Which crystal should we pick? The candidates are 15 crystals of space group I-4m2. The goal is a minimum direct gap of 2.720 eV, within 0.100 eV. We compute the minimum direct gap of each candidate separately, with PBE0 in VASP. The structures used here were not relaxed with the same method. They had been relaxed with r2SCAN first.

We already know the mean atomic mass for every candidate. Here it is:

```
candidate  mean atomic mass (u)
In2H2C                     48.7
Lu2H2C                     72.8
In3SbAs2                  102.7
In3P2N                     70.1
In5As4P                    90.5
Y2H2C                      38.4
In3SbP2                    88.0
Ga3SbAs2                   80.1
GaIn2Sb2P                  95.6
In5As4N                    88.8
Y2ScInN4                   49.2
Al3SbAs2                   58.8
Sc2H2C                     20.8
ScAl2InN4                  33.7
Hg5SeS4                   121.0
```

Here a rule from crystals of space group I-4m2 helps. As the mean atomic mass goes up, the minimum direct gap mostly goes down in these crystals. We choose accordingly.

Our first calculation is for GaIn2Sb2P. It gives 1.006 eV. To bring the value up, the next candidate has a lower mean atomic mass: In2H2C (48.7 u). The result is 2.491 eV. A linear estimate from the last two results points to a mean atomic mass near 41.5 u. The closest remaining candidate is Y2H2C, with 38.4 u. Its result is 2.689 eV. So this is the crystal that matches the target of 2.720 eV. The search ends.